This section determines the pressure that brings the elastic constant C11 of LiBr (rock salt) to 141 GPa within 6 GPa. The calculations use PBEsol in VASP. The calculations cover only the settings 0, 5, 10 and 15 GPa.

A first calculation at 0 GPa returns 53 GPa. An extreme setting starts the search, and its result falls short of the target. This leaves candidates on one side only. Among them, 10 GPa comes next and gives 138 GPa. With this value inside the tolerance, the search stops. It takes two runs in all.